## Search over share of V replaced by Cr for the wanted density of states near the Fermi level of V2Te3 (R-3)

We want the share of V replaced by Cr at which the density of states near the Fermi level of V2Te3 (R-3) comes to 0.860 states/eV per atom, give or take 0.030 states/eV per atom, and we are finding it with revPBE in GPAW. All geometries come from an earlier relaxation with PBE. For now, the set of settings we can run is limited to 0, 25, 50, 75 and 100 %.

First up is the run at 50 %, which gives 0.695 states/eV per atom. Too low so far. To see which way the value moves, we ran a second point at 100 % and got 0.336 states/eV per atom. From the last two points, a straight line hits the target at roughly 27 %. The closest setting on offer is 25 %, with a result of 0.700 states/eV per atom. The last step helped but did not reach the target, so we continued to 0 %. The result is 0.851 states/eV per atom. This meets the target of 0.860 states/eV per atom within the tolerance, and the search is finished.